For TiO2 (I4_1/amd), the biaxial strain in the (001) plane is varied until the electronic permittivity reaches 6.73 within 0.01, with each run calculated by PBEsol+D3(BJ) in the unnamed code. The choice is limited to -2, -1, 0, +1 and +2 %, because runs were possible only at these settings.

The search begins at −1 %, and the result there is 6.61. This is too low, and one run does not show which way to go, so a second run is made at +1 %. It gives 6.69. The last two runs give a linear estimate of about +2.0 %. The nearest setting to this is +2 %, where the result is 6.73. This is within the tolerance, so the search ended after three runs.